The question here is which of 13 crystals that contain beryllium has a volume per atom of 16.938 Å³, within 0.700 Å³. The volume per atom is calculated with rSCAN in VASP, one candidate at a time. For every candidate the mean atomic mass is already available, as shown in the following table.

```
candidate    structure  mean atomic mass (u)
Be3Sb2           P-3m1                 54.11
BeTe       zinc blende                 68.31
BeCd2Te2S        I-4m2                 86.85
ZnBeSe2           P3m1                 58.08
BeSe       zinc blende                 43.99
Y2Be3As4         P-6m2                 56.06
BeO           wurtzite                 12.51
LaYBe3As4        P-6m2                 61.62
BeO           P4_2/mnm                 12.51
Be4Te3Se         P-43m                 62.23
MgBe2P2          P-3m1                 20.86
La2Be3As4        P-6m2                 67.17
Be5Al4Fe2         C2/m                 24.06
```

Earlier results for crystals that contain beryllium show that those with a higher mean atomic mass mostly have a larger volume per atom, so I used that to guide the choice.

The first candidate was La2Be3As4, with a volume per atom of 24.335 Å³.

The value is too high, so the next choice was Be3Sb2, whose mean atomic mass is lower at 54.11 u. It came out at 17.234 Å³.

Since that is close enough to 16.938 Å³, this crystal is the one the search was meant to find, and the search ends after two runs.